This example shows how to search 10 point defects in crystals that contain indium for a defect formation energy of 6.7 eV, to within 0.3 eV, by calculating the defect formation energy of one candidate at a time with PBE in Quantum ESPRESSO.

The table below lists the outward shift of the neighbours of each candidate, taken from earlier calculations.

| candidate | crystal structure | defect | mean outward shift of neighbours (Å) |
|---|---|---|---|
| Al3InN4 | P3m1 | In vacancy, cell of 31 atoms | 0.087 |
| YSc2InN4 | R3m | Y vacancy, cell of 31 atoms | 0.135 |
| ScInN2 | R-3m | N vacancy, +2% biaxial strain in the (0001) plane, cell of 27 atoms | 0.031 |
| Ta6InPb | Pm-3 | In-on-Pb antisite, cell of 32 atoms | -0.032 |
| InP | zinc blende | P-on-In antisite, cell of 32 atoms | -0.125 |
| In4SbAs2P | R3m | As vacancy (site 2 of 2), cell of 31 atoms | -0.221 |
| GaInAsN | R3m | Ga-on-In antisite, cell of 28 atoms | -0.168 |
| Cs2LiInBr6 | Fm-3m | Cs vacancy, cell of 29 atoms | 0.043 |
| Sc2Al3In3N8 | Cmm2 | Al vacancy (site 2 of 2), cell of 31 atoms | 0.481 |
| AlInAs2 | P-4m2 | As vacancy, +2% biaxial strain in the (001) plane, cell of 31 atoms | -0.067 |

In earlier results for point defects in crystals that contain indium, the outward shift of the neighbours and the defect formation energy mostly rise together, with a larger outward shift of the neighbours going with a higher defect formation energy. This tells us which candidate to pick.

First, the P-on-In antisite in InP: the calculation gives 2.7 eV.

Since the value is too low, we look for a larger outward shift of the neighbours. The Y vacancy in YSc2InN4 has 0.135 Å, and its result is 7.9 eV.

If we draw a straight line through the last two results, the target falls at an outward shift of the neighbours of roughly 0.075 Å. The closest remaining candidate is the In vacancy in Al3InN4 (0.087 Å), which gives 5.0 eV.

It is worth pausing to see why we stop here. The guiding rule, together with what we have calculated, tells us that outward shift of the neighbours ought to lie between 0.087 Å and 0.135 Å. When we check the remaining candidates, none of them does. The best result we obtained was for the Y vacancy in YSc2InN4, at 7.9 eV, after three runs in all.